A search was made for the share of Cl replaced by I at which the mean nearest-neighbour distance of CsPbBrCl2 (P4/mmm) equals 3.154 Å to within 0.010 Å, using PBEsol as implemented in VASP. Only the settings 0, 25, 50, 75 and 100 % can be examined, as the runs are restricted to these values.

The search begins at 100 %, where the value is 3.280 Å.

With the first run placed at one end of the range of settings and its result too high, the remaining candidates all lay on one side, and the following run, at 50 %, gave 3.150 Å.

This is close enough to the target of 3.154 Å, and the search ended after two runs.